Which of 13 crystals that contain gallium has a formation energy of −0.205 eV/atom, within 0.050 eV/atom? To answer this, we run r2SCAN+D3(BJ) calculations in the unnamed plane-wave code, one candidate at a time.

Earlier calculations supply the mean nearest-neighbour distance for all candidates, and I list them here.

| candidate | structure | mean nearest-neighbour distance (Å) |
|---|---|---|
| ScGaAu2S4 | P-3m1 | 2.3345 |
| GaAsTeSe2 | R3m | 2.6597 |
| GaAg2BSe3S | P1 | 2.1764 |
| AlGa2As2P | P3m1 | 2.3996 |
| Ga2CdAs2 | Cmmm | 2.6261 |
| Ga2CdPb2 | Cmmm | 2.8759 |
| Al3Ga2InP6 | P31m | 2.3691 |
| GaB2N3 | R32 | 1.5323 |
| AlGa2In3Sb6 | Cm | 2.6922 |
| Ga2Se3S2 | Cm | 2.3805 |
| GaAlN2 | P-4m2 | 1.9004 |
| GaIn3Se3S | P3m1 | 2.5682 |
| Al2Ga3InN6 | C2/m | 2.0403 |

For crystals that contain gallium, earlier results link a larger mean nearest-neighbour distance to a higher formation energy in most cases, and this guides the choice.

The first candidate is Al3Ga2InP6, and its formation energy is −0.586 eV/atom.

Because the result is too low, we move to a larger mean nearest-neighbour distance and choose AlGa2In3Sb6 (2.6922 Å). Its result is −0.188 eV/atom.

This matches −0.205 eV/atom within the tolerance, so the search ends here after two runs.